# Target lattice parameter c of Ti (P6/mmm) and the corresponding pressure

For Ti (P6/mmm), the pressure that brings the lattice parameter c to 2.7610 Å within 0.0030 Å was sought through calculations with rev-vdW-DF2 in CP2K. Runs are restricted to the settings 0, 2, 4 and 8 GPa.

The calculation at 0 GPa, the first of the series, gave 2.8147 Å. Because pressure usually shortens the lattice parameters, a value that is too high indicates on which side the next setting should lie. Accordingly, 2 GPa was tried, with a result of 2.8005 Å. By a linear estimate, the target is reached at about 7.6 GPa. The run at the nearest setting, 8 GPa, yielded 2.7617 Å. As this falls within the tolerance, no further settings were examined.